This workflow looks for the pressure that brings the mean nearest-neighbour distance of GaNiCuPd (F-43m) to 2.553 Å, allowing a deviation of 0.002 Å, and answers the question with CHGNet 0.3.0 calculations in the chgnet package. Calculations are limited to a fixed set of settings, namely 0, 2.5, 5 and 10 GPa.

The search begins at 0 GPa, where the calculation gives 2.568 Å. It is known that pressure usually brings the atoms closer together. With the value so far too high, the workflow continues on the side this indicates and calculates 5 GPa, which yields 2.542 Å. A linear estimate based on the last two runs gives about 2.9 GPa, and the run at the nearest available setting, 2.5 GPa, results in 2.554 Å. Since the result falls inside the tolerance, the search is complete after three runs.

The following table gathers the runs from the preceding steps, kept in the order in which they were made.

```
pressure (GPa)	mean nearest-neighbour distance (Å)
0	2.568
5	2.542
2.5	2.554
```